Using LDA in FLEUR, we calculate the net spin moment per atom of 12 crystals that contain iron one by one until one reaches 0.37 μB within 0.06 μB. The structures come from a prior relaxation with r2SCAN.

From earlier calculations, the density of states near the Fermi level of each candidate is known:

| candidate | DOS within 0.2 eV of the Fermi level (states/eV per atom) |
|---|---|
| Fe2B (I4/mcm) | 0.93 |
| Ba2FePbO6 (Fm-3m) | 0.27 |
| FeCo (CsCl type) | 0.95 |
| FePd3 (Cu3Au type) | 1.13 |
| MnFeBi2O6 (R-3) | 0.44 |
| MnFeNiPd (P4mm) | 0.87 |
| Fe2NiPt (Pmmm) | 0.73 |
| Ba2FeMoO6 (Fm-3m) | 0.20 |
| FeNiPt2 (P3m1) | 1.01 |
| LaAl2FeO6 (P4/mmm) | 0.13 |
| Fe3Pt (Cu3Au type) | 1.31 |
| FeNiPt2 (P4/mmm) | 1.04 |

Among crystals that contain iron, a higher density of states near the Fermi level mostly goes with a larger net spin moment per atom, according to earlier results. The search uses this to pick the next candidate.

We begin with MnFeBi2O6, which gives 0.70 μB. Too high. The next candidate, Ba2FePbO6, has a lower density of states near the Fermi level (0.27 states/eV per atom) and yields 0.35 μB. This crystal meets 0.37 μB, and the search concludes.